## Setting the density of LaNi2Si3 (P6/mmm) by biaxial strain in the (0001) plane

For LaNi2Si3 (P6/mmm), the biaxial strain in the (0001) plane is varied until the density equals 6.336 g/cm³ within 0.010 g/cm³. Each run is a PET-OMAD-S calculation in UPET. Calculations can be carried out for 0, +0.8, +1.6 and +2.4 % only, and at no other setting.

The first run, at 0 %, gives 6.441 g/cm³.

Stretching a crystal usually lowers its density. With the value too high, this points to +1.6 % as the next setting. Result: 6.298 g/cm³.

The last two runs, joined by a straight line, give an estimate of about +1.17 %. The next run is at +0.8 %, the nearest setting available, and gives 6.369 g/cm³.

The results for the adjacent settings +0.8 % and +1.6 % enclose 6.336 g/cm³, yet each lies outside the tolerance. The closest result belongs to +0.8 % and amounts to 6.369 g/cm³. Joining the two results by a straight line gives an estimate of about +1.17 % for the target.